**Identification among crystals that contain zirconium of a crystal with a given density**

Which of 15 crystals that contain zirconium has a density of 10.202 g/cm³, to within 0.300 g/cm³? Candidates are calculated one after another with PBEsol in VASP. The following table lists the candidates together with their mean atomic mass, which is already known.

| candidate | mean atomic mass (u) |
|---|---|
| Zr2InCo2 (P4/mbm) | 83.03 |
| BaSrZrPdO6 (F-43m) | 51.86 |
| Mg4ZrGeO8 (C2/m) | 27.79 |
| ZrTi2N2O (I4mm) | 38.50 |
| BaZrO3 (I4/mcm) | 55.31 |
| ZrCo5NiSi6 (Cmm2) | 47.16 |
| Zr3Hf4TiO4 (Cm) | 91.62 |
| Ba4ZrHf3O12 (Im-3m) | 68.40 |
| ZrPt3 (Cu3Au type) | 169.12 |
| ZrTiCo2As2 (P-4m2) | 67.80 |
| ZrHfV2Re2 (Imm2) | 124.00 |
| Zr2AlN (P6_3/mmc) | 55.86 |
| Zr3Hf3O2 (P312) | 105.14 |
| ZrHfWN3 (P3m1) | 82.60 |
| ZrHfIn2 (P2_1/m) | 124.84 |

For crystals that contain zirconium, previous results show a tendency for the density to be higher where the mean atomic mass is higher. This is used to guide the search.

1. The initial calculation, for Zr2InCo2, returns 8.400 g/cm³.
2. Too low. The search turns to Zr3Hf4TiO4, whose mean atomic mass of 91.62 u is higher, and finds 10.231 g/cm³.

This is close enough to the target of 10.202 g/cm³, and the search concludes with this crystal after two runs.